## A target Young's modulus among crystals of space group Cm

This search goes through 11 crystals of space group Cm for a Young's modulus of 107.4 GPa, within 4.0 GPa. PET-OMAD-S calculations in UPET treat one candidate at a time.

Known values of the mean nearest-neighbour distance, from earlier calculations:

\begin{tabular}{lr}
\hline
candidate & mean nearest-neighbour distance (Å) \\
\hline
Al2PN & 2.031 \\
In2IBr & 3.093 \\
Pt2Sn2SeS7 & 2.420 \\
Al3In2Sb2P3 & 2.469 \\
ScAlGaIn3N6 & 2.000 \\
SiGe11 & 2.435 \\
TaNbAs2 & 2.595 \\
In4AsP3 & 2.554 \\
Zn3Cd3Te5S & 2.594 \\
YScIn4N6 & 2.133 \\
Ba3Pd6Sb2AsP3 & 2.656 \\
\hline
\end{tabular}

Earlier results for crystals of space group Cm show that those with a larger mean nearest-neighbour distance mostly have a lower Young's modulus. This guides the choice of candidate.

Zn3Cd3Te5S comes first. Its Young's modulus is 47.4 GPa.

Since the value is too low, YScIn4N6 is tried next for its smaller mean nearest-neighbour distance of 2.133 Å. It gives 109.8 GPa.

A match. Search finished after two runs.